The question is this. At which strain along [001] under uniaxial stress does the volume per atom of In4BiSb3 (P-43m) reach 38.19 Å³, within 0.01 Å³? We answer it with calculations using optB88-vdW in CP2K 2026.2. Runs can only be made at 0, +0.8, +1.6 and +2.4 %.

At 0 %, the starting point, the value comes out as 38.02 Å³. Here the result is too low. Since stretching a crystal usually gives it more volume, we can tell where to look rather than guess. The next run uses +0.8 %, and it yields 38.10 Å³.

From the last two points, a straight line predicts the target at roughly +1.70 %. At +1.6 %, the nearest available setting, we get 38.19 Å³. We are now within the tolerance, and the search is complete.